For Al4NiRu (I4/mmm), the question was at which biaxial strain in the (001) plane its density would equal 4.62 g/cm³, to within 0.01 g/cm³. Runs with PET-OMat-S in UPET were made to answer it. Runs could be performed only at -1.5, -1, -0.5 and 0 %.

At 0 %, the first run gave 4.58 g/cm³. The result up to this point had been too low. As stretching a crystal usually lowers its density, -1 % lay on the side that should correct this, and it gave 4.66 g/cm³. A linear estimate from the last two runs put the target at about -0.50 %, so the next run was made at the nearest available setting, -0.5 %. It gave 4.62 g/cm³. This met the target within the tolerance, which concluded the search.